Screening films that contain oxygen for a target electron affinity

We have 12 films that contain oxygen and want one whose electron affinity is 3.65 eV, give or take 0.10 eV. The electron affinity is calculated with GPAW at the PBEsol level, one crystal at a time.

Earlier calculations provide the following values of the band gap for the candidates.

```
candidate        crystal structure                    film  band gap (eV)
MgSn2O5(001)                  Cmcm                  15.3 Å           1.04
AlInO3(100)                   C2/m                  12.6 Å           2.53
TaNbO5(010)                 P2_1/m                   7.7 Å           2.38
ZrO2(100)                 P4_2/mnm                   9.7 Å           3.98
CsSbO2(001)                   C2/c                   9.4 Å           2.37
LaLuY2O6(010)                    –  8 Å, Lu at the surface           2.64
NaYSO(11-20)                  P3m1                   6.4 Å           2.59
NbAlO4(100)                   P2_1                  14.6 Å           2.39
ZnCdO2(11-20)                  R3m                  10.1 Å           0.67
ZrTiO4(110)                   C2/m                   3.6 Å           3.68
In2O3(001)                    C2/m                  19.8 Å           0.77
Sc2TeSeO(11-20)                R3m                   3.7 Å           1.42
```

In earlier results for films that contain oxygen, the band gap and the electron affinity mostly move in opposite directions, with a larger band gap going with a smaller electron affinity. This tells us which candidate to pick.

1. We begin with ZrTiO4(110), which gives an electron affinity of 3.90 eV.
2. Since the value is too high, we look for a larger band gap. ZrO2(100) has 3.98 eV, and its result is 3.61 eV.

This is close enough, so this crystal is our answer after two runs.